At what share of Ge replaced by Si is the lattice parameter c of ZnGeO3 (R3c) 13.03 Å, to within 0.03 Å? We find out with r2SCAN calculations in the unnamed code. Runs are possible only at 0, 25, 75 and 100 %.

The first run, at 25 %, gives 12.89 Å.

The value lies below the target, and a single point gives no direction. We therefore try 0 % and get 13.05 Å. That is within the tolerance. The search ends after two runs.